**Identifying, among films that contain phosphorus, a crystal with the required electron affinity**

There are 14 films that contain phosphorus to choose from, and the aim is an electron affinity of 4.85 eV, within 0.04 eV. Each candidate's electron affinity is computed separately at the r2SCAN level in GPAW 26.7.0. Structural relaxation had been carried out in advance with PBEsol. From earlier work, the band gap is available for each of the candidates, and is collected in the following table.

<table>
<tr><th>candidate</th><th>crystal structure</th><th>film</th><th>band gap (eV)</th></tr>
<tr><td>AlGa2AsP2(11-20)</td><td>P3m1</td><td>7.8 Å</td><td>1.461</td></tr>
<tr><td>Al4GaP5(100)</td><td>Imm2</td><td>7.7 Å</td><td>1.705</td></tr>
<tr><td>Al2GaInP4(010)</td><td>Cm</td><td>9.8 Å</td><td>1.327</td></tr>
<tr><td>Ga5Sb2P3(110)</td><td>–</td><td>10 Å, Sb at the surface</td><td>0.148</td></tr>
<tr><td>Al2GaP2N(100)</td><td>Imm2</td><td>9.0 Å</td><td>1.199</td></tr>
<tr><td>AlGaInP3(11-20)</td><td>P3m1</td><td>4.0 Å</td><td>2.276</td></tr>
<tr><td>Al2GaIn2P5(010)</td><td>Cm</td><td>6.0 Å</td><td>0.833</td></tr>
<tr><td>Al2GaP3(010)</td><td>Imm2</td><td>17.4 Å</td><td>1.462</td></tr>
<tr><td>Ga2PN(11-20)</td><td>P3m1</td><td>7.0 Å</td><td>1.466</td></tr>
<tr><td>Ga3As2P(100)</td><td>Imm2</td><td>7.9 Å</td><td>1.341</td></tr>
<tr><td>Ga2InP3(010)</td><td>Imm2</td><td>17.7 Å</td><td>1.117</td></tr>
<tr><td>Ga2InAs2P(11-20)</td><td>P3m1</td><td>6.1 Å</td><td>0.634</td></tr>
<tr><td>Al3As2P(11-20)</td><td>P3m1</td><td>9.9 Å</td><td>1.134</td></tr>
<tr><td>Ga4InAs2P3(010)</td><td>Cm</td><td>4.0 Å</td><td>2.006</td></tr>
</table>

In earlier results for films that contain phosphorus, the band gaps and electron affinities have mostly moved in opposite directions, a larger band gap usually meaning a smaller electron affinity. The selection follows this pattern.

1. We begin with Al4GaP5(100), which gives 4.27 eV.
2. To raise the result, a candidate with a smaller band gap is needed, and Al2GaIn2P5(010) (0.833 eV) is calculated next, giving 4.86 eV.

This crystal therefore meets the requirement, and the search is complete.